Which of the crystals that contain gallium has the wanted effective hole mass

This record follows a search through 8 crystals that contain gallium for an effective hole mass of 2.387 mₑ, within 0.070 mₑ. Each candidate is calculated in turn with GLLB-SC, using GPAW. Before these calculations, all structures had been relaxed with PBEsol.

The band gap of each candidate is known from earlier calculations and is listed below.

```
candidate          band gap (eV)
GaIn2P3 (P3m1)               1.3
AlGa2P3 (P3m1)               2.6
Al3GaSb4 (P-43m)             0.9
AlGaIn2O6 (R3)               4.3
AlGa2InP4 (P-4m2)            2.4
GaN (wurtzite)               3.2
AlGa3Sb4 (P-43m)             0.7
Ga2O3 (Cmc2_1)               5.3
```

We rely on a trend seen in earlier results for crystals that contain gallium. Those with a larger band gap mostly have a larger effective hole mass.

We start with GaN. Its effective hole mass is 0.463 mₑ.

The value lies below the target. The next candidate, Ga2O3, has a larger band gap of 5.3 eV and yields 2.365 mₑ.

That matches the target of 2.387 mₑ, so this crystal is the one sought.